The aim of this experiment is to find the biaxial strain in the (001) plane at which ZrN (rock salt) has a volume per atom of 12.13 Å³, with a tolerance of 0.02 Å³. The runs use PBEsol in VASP 6.6.1. We can perform runs at 0, +0.8, +1.6 and +2.4 %, but at no other settings.

Starting at 0 %, the result is 11.81 Å³. The value so far is too low. Since stretching a crystal usually gives it more volume, the next run moves to +0.8 %, which gives 11.96 Å³.

From the last two results a linear estimate of +1.71 % follows. The nearest available setting to this is +1.6 %, which gives 12.12 Å³. This value satisfies the tolerance, so the protocol stops at this point.